Density of GeSn6C5 (P3m1) as a function of pressure

The target is a density of 6.88 g/cm³ for GeSn6C5 (P3m1), within 0.02 g/cm³. To find the pressure that gives it, runs with LDA in VASP were made. Only the following settings are available for the runs: 0, 2, 4 and 8 GPa.

With the first setting, 0 GPa, the value is 6.81 g/cm³.

Because pressure raises the density, a value that is too low calls for a move toward 4 GPa. The run there gives 7.03 g/cm³.

A straight line through the last two runs reaches the target at about 1.3 GPa. The nearest available setting is 2 GPa, which gives 6.92 g/cm³.

The search ends without a match. Between 0 GPa and 2 GPa, which are neighbours among the available settings, the target of 6.88 g/cm³ is bracketed, yet both results miss the tolerance. The nearer one belongs to 2 GPa (6.92 g/cm³), and linear interpolation puts the target at about 1.3 GPa.